## ZrTiO4 (Cmmm): determination of the biaxial strain in the (100) plane that yields a specified minimum direct gap

Calculations with PBE in Quantum ESPRESSO were used to establish at which biaxial strain in the (100) plane the minimum direct gap of ZrTiO4 (Cmmm) comes to 2.32 eV, with a tolerance of 0.01 eV. The geometries were taken from an earlier relaxation with PBEsol. Calculations are available only at -1.6, -0.8, 0, +0.8 and +1.6 %.

The search was started at +1.6 %, where a value of 2.24 eV was obtained. A value that was too low was obtained with the first run, which used an extreme setting. Settings on one side only are left to be tried. +0.8 % was run next and yielded 2.27 eV. A linear estimate from the last two results places the target near -0.53 %. The closest available setting is -0.8 %, which gave 2.35 eV. Joining the last two results by a straight line puts the target at roughly -0.20 %. At 0 %, the nearest available setting, the result was 2.31 eV. With this result inside the tolerance, the search was concluded after four runs.